We search 8 crystals that contain magnesium for a volume per atom of 25.7 Å³, allowing a tolerance of 0.7 Å³. Each candidate is treated individually with the unnamed plane-wave code at the PBE0 level.

The following table gives the known mean atomic mass for all candidates.

```
candidate     structure  mean atomic mass (u)
Mg3SnO            Pm-3m                    42
MgTe        zinc blende                    76
MgS            wurtzite                    28
MgSe           wurtzite                    52
MgO             WC type                    20
Mg2Sn      antifluorite                    56
MgO           rock salt                    20
MgH2             rutile                     9
```

Among crystals that contain magnesium, previous calculations indicate that a higher mean atomic mass generally accompanies a larger volume per atom, and the selection is made accordingly.

1. The search starts with MgH2, which gives 10.1 Å³.
2. With the result too low, MgSe is selected for its higher mean atomic mass (52 u). Its calculated value is 26.3 Å³.

This identifies the crystal sought, and no further candidates need to be examined.